Which of 15 crystals that contain zinc has a minimum direct gap of 3.1 eV, to within 0.1 eV? I answer it with PBEsol in CP2K 2026.2, one candidate after another. The geometries are those relaxed with r2SCAN, a separate step with another method.

The table below lists the mean atomic mass of each candidate, which is already known.

```
candidate          mean atomic mass (u)
TiZnN2 (P3m1)                     35.32
ZnSiO3 (R-3)                      28.29
Zn2CdS3 (Cmc2_1)                  56.56
ZnCu2O4 (I4_1/a)                  36.64
ZnAl2SnN4 (Pm)                    36.76
Zn3Te2S (Cmc2_1)                  80.57
HfZn2SiO6 (R3)                    43.33
ZnCd3SeS3 (Pm)                    72.22
ZnHgS2 (P3m1)                     82.52
MgZnCd2O4 (Amm2)                  47.31
CaZnC2O6 (R-3)                    22.55
MgZnO2 (R3m)                      30.42
ZnTe (P6_3mc)                     96.49
Sc3Zn2AlO8 (R-3m)                 30.04
Zn3SeS2 (P3m1)                    56.54
```

For crystals that contain zinc, earlier results show the minimum direct gap mostly falling as the mean atomic mass rises. I use this to pick the next candidate.

For MgZnCd2O4, the first candidate, the minimum direct gap comes out at 0.3 eV. That is too low, so I take a crystal with a lower mean atomic mass next: CaZnC2O6, whose mean atomic mass is 22.55 u. It gives 4.9 eV. Going by a straight line through the last two results, the target lies near a mean atomic mass of 32.24 u. The closest remaining candidate is MgZnO2, at 30.42 u, which gives 1.3 eV. From the last two results, a straight line gives about 26.49 u for the mean atomic mass. I take ZnSiO3 (28.29 u), the nearest candidate left, and get 4.0 eV. Too high, so I move to a higher mean atomic mass. Sc3Zn2AlO8 has 30.04 u and comes out at 3.1 eV. This lies within the tolerance, so the search ends with this crystal after five runs.